### Finding a crystal with a given Young's modulus among crystals of space group P-43m that contain antimony

Here we search 9 crystals of space group P-43m that contain antimony for one whose Young's modulus comes to 61.42 GPa within 4.00 GPa. Calculations with PET-OMat-S in UPET 0.3.1 are run for one candidate at a time. The table below lists the formation energy for each candidate, taken from earlier calculations.

| candidate | formation energy (eV/atom) |
|---|---|
| LuY3Ni4Sb4 | -0.898 |
| Ga3InSb4 | -0.122 |
| Ga4Sb3As | -0.171 |
| AlGa3Sb4 | -0.141 |
| Al3GaSb4 | -0.144 |
| In4Sb3P | -0.113 |
| Ti4CoIr3Sb4 | -0.751 |
| Zr3TiCo4Sb4 | -0.723 |
| Al4Sb3As | -0.210 |

Our choice was guided by earlier results for crystals of space group P-43m that contain antimony, which show that those with a higher formation energy mostly have a lower Young's modulus. The first candidate is Al4Sb3As, and its Young's modulus comes out as 75.65 GPa. We need to bring the value down, so the next crystal should have a higher formation energy. We pick Ga3InSb4 (-0.122 eV/atom) and get 62.14 GPa. With this result the crystal meets the requirement, and the search stops.